Of 9 crystals that contain indium, the aim was to identify one with a band gap of 2.12 eV, to within 0.10 eV. The band gap was obtained with LAK in VASP, candidate by candidate. The crystal structures had been relaxed with PBEsol before these calculations were made. For all candidates, the mean atomic mass had already been established. It is listed below.

```
candidate	structure	mean atomic mass (u)
InNi2Cu	Amm2	73.9
InAuO2	P3m1	85.9
InAu2	P6_3/mmc	169.6
Sc2AlInSe6	R3	70.6
LiInTe2	P3m1	94.2
Li4VInO6	Cm	24.1
InSi2SbO8	I-4m2	35.1
In4GeO8	C2/m	50.8
In2GeSnO7	Cm	48.5
```

Among crystals that contain indium, earlier results had shown that a higher mean atomic mass was mostly accompanied by a smaller band gap. I used this to choose the next candidate.

1. Starting with InAu2, the band gap was found to be 0.00 eV.
2. Since the result was too low, the next candidate was chosen with a lower mean atomic mass. This was InAuO2 (85.9 u), which gave 0.00 eV.
3. This was too low, so a crystal with a lower mean atomic mass was tried next: InSi2SbO8, with a mean atomic mass of 35.1 u. It gave 2.10 eV.

With this result the crystal being looked for had been found, after three runs.